We seek the biaxial strain in the (0001) plane at which GaInAsP (R3m) has an in-plane stress of -1.6 GPa, within 0.2 GPa. The calculations use r2SCAN+D3(BJ) in GPAW. We can run the calculation at -1, -0.5, +0.5 and +1 %, and at no other setting.

The first run is at +1 %. It gives 1.4 GPa.

The value so far is too high. We know that more stretching needs more tensile stress. The next setting is therefore -0.5 %. It gives -0.8 GPa.

A linear estimate puts the target at about -1.05 %. The closest setting we can use is -1 %. This yields -1.6 GPa.

That lies within the tolerance. The search took three runs.